The question is which of 13 crystals that contain antimony has a density of 3.90 g/cm³, within 0.20 g/cm³. The density is calculated for one candidate at a time with PBEsol in Quantum ESPRESSO 7.5.

The table below gives the mean atomic mass of each candidate, which is already available.

| candidate | mean atomic mass (u) |
|---|---|
| La4BiSb3 (Pm-3m) | 141.24 |
| TlSb2 (P6/mmm) | 149.30 |
| InNi2Sb (Pmn2_1) | 88.49 |
| CaSb2O6 (P-31m) | 42.18 |
| Mn2NiPdSb2 (P-62m) | 86.42 |
| Al2Sb2AsP3 (P3m1) | 58.17 |
| Al2Ga2Sb3P (P-4m2) | 73.71 |
| Ga3BiSbP (P3m1) | 95.15 |
| AlGaSbAs (P3m1) | 73.35 |
| B8Sb4AsP3 (I-4m2) | 46.34 |
| AlGaIn2Sb3As (Amm2) | 95.82 |
| GaSbP2 (R3m) | 63.36 |
| B3SbN4 (P-43m) | 26.28 |

In earlier results for crystals that contain antimony, those with a higher mean atomic mass have mostly had a higher density as well, and this guides the choice here.

For the first candidate, Al2Ga2Sb3P, the calculated density is 4.62 g/cm³. The result is too high, so a crystal whose mean atomic mass is lower comes next. That is Al2Sb2AsP3 (58.17 u), which gives 3.87 g/cm³. That matches the target of 3.90 g/cm³, and the search ends after two runs.